Calculations with HSE06@PBE in GPAW 26.7.0 are used to track down the thickness of a film with (010) faces at which the minimum direct gap of MgSiN2 (Pna2_1) comes to 4.35 eV, allowing a margin of 0.01 eV. Before these calculations, the crystal structures had been relaxed with a different method, r2SCAN. Because runs can only be performed at 6.5, 9.7, 12.9 and 16.2 Å, the question comes down to choosing among these settings.

At 9.7 Å, the opening run comes out at 4.48 eV. The result lies above the target. To find out which way to go, a second run is made at 12.9 Å, and it gives 4.56 eV. Since the last step led in the wrong direction, the next calculation goes to the opposite side, at 6.5 Å, and yields 4.35 eV. With that, the target of 4.35 eV is met within the tolerance, and three runs turned out to be enough.